# A wanted substitution energy among nitrogen-doped crystals that contain oxygen: search notes

Target: a substitution energy of 4.810 eV (tolerance 0.040 eV) among 10 nitrogen-doped crystals that contain oxygen. I run SevenNet-0+D3(BJ) in SevenNet 0.13.0 on one candidate after another.

I collect the change in volume per atom of each candidate from earlier calculations in the table below.

| candidate | crystal structure | defect | change in volume (%) |
|---|---|---|---|
| TiO2 | P4_2/mnm | N-doped, −1.2% biaxial strain in the (001) plane, cell of 24 atoms | 0.5 |
| ScAl3O6 | R3 | N-doped, cell of 40 atoms | 0.6 |
| BiSbO4 | Cmmm | N-doped, cell of 24 atoms | -0.7 |
| Mg2ZnO3 | Immm | N-doped, cell of 30 atoms | 0.6 |
| Gd2O3 | Ia-3 | N-doped, cell of 40 atoms | 0.1 |
| MgZnO2 | R-3m | N-doped, −1.5% biaxial strain in the (0001) plane, cell of 52 atoms | -0.1 |
| BaTiO3 | Pmm2 | N-doped, +0.8% biaxial strain in the (100) plane, cell of 40 atoms | 0.6 |
| La5YO9 | Cm | N-doped, cell of 30 atoms | 0.6 |
| TaNbO5 | Pm | N-doped, cell of 28 atoms | 0.6 |
| Sr2HfTiO6 | I4/m | N-doped, cell of 30 atoms | 0.6 |

I go by a trend from earlier results for nitrogen-doped crystals that contain oxygen: the ones with a larger change in volume per atom mostly also have a higher substitution energy. I start with N-doped ScAl3O6: 5.221 eV. The result is too high. Next is N-doped Gd2O3, with a change in volume per atom of 0.1 %, which is smaller. It gives 4.806 eV. That is the one. I stop here.